**The volume per atom of crystals of space group P-3m1: locating a target value**

Calculations with PBE+D3(BJ) in CP2K 2026.2 are used to search 10 crystals of space group P-3m1 for one with a volume per atom of 22.8 Å³, within 0.4 Å³. Only one candidate is calculated at a time.

The following table gives the known mean atomic mass of every candidate.

```
candidate  mean atomic mass (u)
CaCd2Sb2                 101.68
SrCd2Sb2                 111.19
SrZn2P2                   56.07
Li2AgHF2                  26.79
Ca2AsF                    43.52
SrZn2As2                  73.64
SrZn2Sb2                  92.38
Ga2SeS                    62.62
Bi3Te2O                  149.69
BaCd2Sb2                 121.13
```

For crystals of space group P-3m1, earlier results indicate that the volume per atom is mostly larger where the mean atomic mass is higher. This trend is used in choosing the next candidate.

1. SrCd2Sb2 is calculated first. The result is 30.1 Å³.
2. As the result is too high, Ga2SeS is taken next, its mean atomic mass of 62.62 u being lower. The calculation gives 23.0 Å³.

The crystal sought has thus been found, after two runs.